## Bi2S3 (single layer): reaching a target film height by varying the biaxial strain in its plane

Target: a film height of 6.512 Å for Bi2S3 (single layer), within 0.010 Å. The biaxial strain in its plane is varied. Runs use rSCAN in GPAW. Runs are available only at 0, +1.2, +2.4 and +3.6 %.

The search starts at +3.6 %. The result is 6.324 Å.

First run: extreme setting, value too low. Remaining settings lie on one side. Run at +1.2 % gives 6.508 Å.

That is close enough to 6.512 Å. Search done after two runs.